The Fermi velocity of CoIr2Ru (C2/m) is to be brought to 4.225 ×10⁵ m/s, within 0.004 ×10⁵ m/s, by choice of the biaxial strain in the (001) plane. Runs at several settings are calculated with BLYP in VASP. All structures had been relaxed beforehand, with PBE. Only the settings -1.6, -0.8, 0, +0.8 and +1.6 % can be used for the runs.

At -1.6 %, a value of 4.233 ×10⁵ m/s is found in the first run. Too high a value was returned by the first run, made at an extreme setting. This left settings on a single side, of which -0.8 % was taken next. It gave 4.223 ×10⁵ m/s. The result lies close enough to the target, and no further runs are needed. In total, two runs were made.